At which pressure does the lattice parameter c of Pb3Te2Se (P-3m1) come to 10.969 Å, within 0.010 Å? We answer this with calculations using PBE in CP2K 2026.2. Only the settings 0, 1, 2 and 3 GPa were available for the calculations.

Starting with 1 GPa, we get 11.124 Å.
The value so far is too high. Since pressure usually shortens the lattice parameters, the next setting should lie on the side that corrects this, so we try 3 GPa, which gives 10.971 Å.
That is close enough to the target of 10.969 Å, and the search stops after two runs.